# Search among films that contain gallium for a chosen ionisation energy

Among 12 films that contain gallium, one is sought whose ionisation energy lies within 0.06 eV of 6.21 eV. Candidates are calculated one after the other, using LDA in GPAW. The crystal structures had been relaxed with r2SCAN before these calculations.

The table lists the band gap of each candidate, taken from earlier calculations.

| candidate | crystal structure | film | band gap (eV) |
|---|---|---|---|
| Ga2InAsP2(010) | Cm | 8.0 Å | 1.164 |
| Ga3In3Sb2As4(010) | Cm | 12.8 Å | 0.478 |
| GaIn2SbAs2(010) | Imm2 | 12.9 Å | 0.471 |
| GaAlP2(11-20) | P3m1 | 9.6 Å | 1.636 |
| Al2GaN3(11-20) | P-3m1 | 8.7 Å | 0.598 |
| Ga3AlN4(010) | Cm | 6.3 Å | 2.075 |
| Ga2O3(0001) | R-3c | 9.0 Å | 2.829 |
| AlGa2B3N6(010) | Cm | 4.3 Å | 0.577 |
| Ga2AsN(11-20) | R3m | 3.6 Å | 1.969 |
| GaSb(110) | zinc blende | 13.0 Å | 0.355 |
| Al2GaAs2P(010) | Imm2 | 5.9 Å | 0.495 |
| AlGa2AsP2(11-20) | P3m1 | 7.9 Å | 1.150 |

For films that contain gallium, the band gap and the ionisation energy mostly rise together. Earlier results show this. The choice of the next candidate follows it. The first run is for Ga3In3Sb2As4(010). Its ionisation energy is 4.70 eV. Too low. Ga3AlN4(010) is chosen next for its larger band gap of 2.075 eV. The result is 6.19 eV. That is close enough to 6.21 eV. This crystal is the one looked for.